# Searching crystals of three elements for a target minimum direct gap

We look for a minimum direct gap of 5.0 eV, within 0.2 eV, among 13 crystals of three elements. Each candidate is calculated in turn with revPBE in GPAW. Structural relaxation was done first, with PBE, and the calculations here were run on the resulting structures. We already have the mean atomic mass for all candidates, as listed here.

```
candidate          mean atomic mass (u)
GaIn2P3 (P3m1)                       65
ZnGeN2 (Pna2_1)                      42
Y3AlO6 (Cm)                          39
CaSO4 (F-43m)                        23
GaAlN2 (I4_1/amd)                    31
TiSi2O6 (C2)                         22
InAlN2 (I4_1/amd)                    42
Bi2SeO2 (I4/mmm)                    106
HfSi2O6 (C222)                       37
BeSO4 (I-4)                          18
Zr3HfSe8 (P-4m2)                     90
ZrGeO4 (Cmmm)                        38
AlGa3O6 (Cm)                         33
```

In previous results for crystals of three elements, the minimum direct gap is mostly smaller when the mean atomic mass is higher. That trend guides which candidate to try.

The first candidate is InAlN2, with a minimum direct gap of 1.9 eV. Since the value lies below the target, we take BeSO4, whose mean atomic mass is lower at 18 u. Its result is 7.3 eV. From the last two results, a straight line meets the target at a mean atomic mass of roughly 28 u. Among those left, GaAlN2 is nearest with 31 u, and its result is 2.1 eV. The linear estimate from the last two results is a mean atomic mass of about 24 u. The closest remaining candidate is CaSO4 (23 u). It gives 5.1 eV. So this crystal meets the target 5.0 eV, and no further candidates need to be checked.